### The elastic constant C44 of crystals that contain copper and a search for a chosen value

Among 12 crystals that contain copper, I searched for the one whose elastic constant C44 is 35.8 GPa, with a tolerance of 3.0 GPa. I calculated the elastic constant C44 for each candidate in turn using SevenNet-l3i5 in SevenNet.

Earlier calculations give the volume per atom for every candidate. I list them below.

```json
[
  {"candidate": "Sr2Cd5Cu5", "structure": "P-6m2", "volume per atom (Å³)": 21.222},
  {"candidate": "CoCu5Sn6", "structure": "R-3", "volume per atom (Å³)": 18.809},
  {"candidate": "AlInCu2Te4", "structure": "I-4", "volume per atom (Å³)": 29.550},
  {"candidate": "Cu3Pd", "structure": "Cu3Au type", "volume per atom (Å³)": 12.831},
  {"candidate": "CuAg2Sn", "structure": "Heusler", "volume per atom (Å³)": 18.159},
  {"candidate": "Al3CuRh", "structure": "P-3m1", "volume per atom (Å³)": 15.452},
  {"candidate": "Cu4SiSnO8", "structure": "F-43m", "volume per atom (Å³)": 10.725},
  {"candidate": "LiBeCuIr", "structure": "F-43m", "volume per atom (Å³)": 11.008},
  {"candidate": "CuAu3", "structure": "Cu3Au type", "volume per atom (Å³)": 16.662},
  {"candidate": "Al3Ni2Cu3Pd4", "structure": "P3m1", "volume per atom (Å³)": 13.391},
  {"candidate": "ZnCuAs", "structure": "half-Heusler", "volume per atom (Å³)": 17.180},
  {"candidate": "Cu3AsSe3", "structure": "R3c", "volume per atom (Å³)": 20.240}
]
```

Earlier results for crystals that contain copper show that those with a larger volume per atom mostly have a lower elastic constant C44. I used this to guide my choice.

1. The search started with LiBeCuIr, whose elastic constant C44 turned out to be 86.3 GPa.
2. Since the result was above the target, I moved to a larger volume per atom and tried Sr2Cd5Cu5 (21.222 Å³), which gave 18.6 GPa.
3. The straight line through the two most recent results meets the target at a volume per atom of about 18.627 Å³. The nearest candidate still left was CoCu5Sn6 (18.809 Å³), which gave 35.2 GPa.

That meets the target of 35.8 GPa within the tolerance, so this is the crystal I wanted, found after three runs.